For Ag (P6_3/mmc), the biaxial strain in the (0001) plane was sought at which the density equals 11.19 g/cm³ to within 0.03 g/cm³, using VASP 6.6.1 with PBEsol. Calculations are available only at -4.5, -3, -1.5 and 0 %.

The search was started at 0 %, where a value of 10.77 g/cm³ was obtained.

It is known that stretching a crystal usually lowers its density. Because the current value is too low, −3 % was chosen next, and it yielded 11.19 g/cm³. This lies within the tolerance, and the search was completed.